The search looks among 13 crystals that contain strontium for one with an elastic constant C13 of 24 GPa, within 3 GPa. Candidates are calculated one by one with r2SCAN in the unnamed code. Earlier calculations provide the formation energy of all candidates. They are listed here.

```
candidate            formation energy (eV/atom)
SrMnSeO6 (P312)                         −1.8285
SrCeO3 (P3m1)                           −3.3564
SrVNiAs2 (I-4m2)                        −0.8502
Sr2HfNbO6 (P4/mmm)                      −3.3202
BaSrHfSnO6 (P4/nmm)                     −3.0495
SrNiF6 (R-3m)                           −2.7451
Sr2SnBiP2 (P4mm)                        −0.8246
BaSr2CaSb2O (I4mm)                      −1.8056
SrNiWAs2 (I-4m2)                        −0.5006
Ba2SrRuO6 (R-3)                         −2.3478
SrTiNiAs2 (I-4m2)                       −1.0163
SrWO4 (I4_1/amd)                        −2.8431
SrSi2 (R-3m)                            −0.3722
```

Earlier results for crystals that contain strontium show that those with a higher formation energy mostly have a lower elastic constant C13. This trend guided the choice of candidates. Sr2HfNbO6 comes first and gives an elastic constant C13 of 90 GPa. The result exceeds the target. SrNiWAs2, whose formation energy is higher at −0.5006 eV/atom, follows and gives 62 GPa. The target lies below this value, so SrSi2, at a higher formation energy of −0.3722 eV/atom, is calculated next: 22 GPa. This is the crystal sought. The search took three runs.